The question is which share of In replaced by Zn gives In4Se3S (Pm-3m) a mean nearest-neighbour distance of 2.8618 Å, with a tolerance of 0.0100 Å. LDA calculations in CP2K settle it. Only the settings 0, 25, 50, 75 and 100 % are available for calculation, and no values in between can be run.

At 25 %, the first calculation gives 2.7912 Å.
Too low, but the direction is not yet clear from a single run. A second run at 0 % gives 2.8589 Å.
Since the result is within the tolerance, the search ends.